**Adjustment of biaxial strain in the (11-20) plane to set the density of Al2AsP (R3m)**

Sought: the biaxial strain in the (11-20) plane that gives Al2AsP (R3m) a density of 3.192 g/cm³ ± 0.007 g/cm³. Method: GFN1-xTB. Program: tblite. Calculations are available only at -3.6, -2.4, -1.2 and 0 %.

The search begins at -1.2 % with a result of 3.142 g/cm³.

The result is too low. The next setting, -3.6 %, was taken on the side indicated by the fact that stretching a crystal usually lowers its density. It gave 3.231 g/cm³.

A straight line through the last two results puts the target near -2.5 %. At -2.4 %, the nearest setting available, the value is 3.187 g/cm³.

This satisfies the tolerance for the target value 3.192 g/cm³, and the search ends after three runs.